Candidates from a set of 11 bismuth-doped crystals are calculated one at a time with PET-OMat-S+D3(BJ) in UPET 0.3.1, until one shows a substitution energy of 1.936 eV within 0.070 eV.

For each candidate, the change in volume per atom is known from earlier calculations and appears in the table below.

```
candidate,crystal structure,defect,change in volume (%)
Mo4TeSeS6,Pm,"Bi-doped, cell of 24 atoms",2.3
WMo3Se6S2,Cm,"Bi-doped, cell of 24 atoms",4.9
CdHgSeS,R3m,"Bi-doped, cell of 28 atoms",2.1
Ga2In2TeSe3,P3m1,"Bi-doped, cell of 32 atoms",-0.6
ZnTe,zinc blende,"Bi-doped, cell of 32 atoms",0.8
WS2,P6_3/mmc,"Bi-doped, cell of 24 atoms",3.2
Ga3AlAs4,P3m1,"Bi-doped, cell of 32 atoms",2.2
WSeS,P3m1,"Bi-doped, cell of 36 atoms",1.4
GaS,P6_3/mmc,"Bi-doped, cell of 32 atoms",3.9
Cd2HgTe2S,P3m1,"Bi-doped, cell of 24 atoms",0.4
TiSnSeS3,P3m1,"Bi-doped, cell of 24 atoms",2.1
```

We rely on earlier results for bismuth-doped crystals, in which a larger change in volume per atom mostly accompanies a higher substitution energy, to select among the candidates. Starting with Bi-doped CdHgSeS, we find a substitution energy of 1.171 eV. Since the result is too low, the next candidate has a larger change in volume per atom. For Bi-doped WS2 (3.2 %), we obtain 2.515 eV. A linear estimate from the last two points suggests a change in volume per atom near 2.7 %. The closest remaining candidate is Bi-doped Mo4TeSeS6, at 2.3 %, giving 1.920 eV. This crystal therefore matches the target of 1.936 eV, and the search stops after three runs.